### Identification of a crystal with a prescribed work function among films that contain germanium

A work function of 4.75 eV, within 0.03 eV, is sought among 12 films that contain germanium. For this purpose, the candidates are calculated individually with GPAW at the PBE level. Earlier calculations provide the mean nearest-neighbour distance of every candidate, as summarised in the table below.

\begin{tabular}{lrrr}
\hline
candidate & crystal structure & film & mean nearest-neighbour distance (Å) \\
\hline
Ru2SiGe(100) & P2\_1 & 14.4 Å & 2.4426 \\
LaCu2Ge2(100) & I4/mmm & 4.2 Å & 2.5699 \\
Ta5Nb5Si3Ge2(11-20) & – & 8 Å, Ge at the surface & 2.5141 \\
SiGe2Pb(010) & Pmn2\_1 & 8.5 Å & 2.4866 \\
Ge5C(100) & Imm2 & 5.7 Å & 2.1627 \\
WMoSi2Ge2(110) & P4mm & 7.0 Å & 2.5637 \\
CoNi2Ge3(010) & – & 10 Å, Co at the surface & 2.3789 \\
LiBe2GePb(100) & P4/nmm & 5.9 Å & 2.4173 \\
MoGe2(001) & – & 12 Å, Ge at the surface & 2.6825 \\
CoNiGe2(100) & Pmn2\_1 & 3.4 Å & 2.3154 \\
CoGe2(10-10) & CdI2 type & 10.5 Å & 2.3485 \\
YGe(010) & Cmcm & 21.5 Å & 2.8459 \\
\hline
\end{tabular}

Candidates were chosen with reference to earlier results for films that contain germanium, which show that a larger mean nearest-neighbour distance mostly goes with a smaller work function.

The search is started with Ta5Nb5Si3Ge2(11-20), which gives 4.21 eV.

A crystal with a smaller mean nearest-neighbour distance is required because the result lies below the target. CoGe2(10-10), with a mean nearest-neighbour distance of 2.3485 Å, is calculated next and gives 4.35 eV.

As the value falls short of the target, a candidate with a smaller mean nearest-neighbour distance is chosen, namely Ge5C(100) (2.1627 Å), which yields 4.75 eV.

This is within the tolerance of the target, 4.75 eV, and this crystal is therefore identified as the one sought. The search ended after three runs.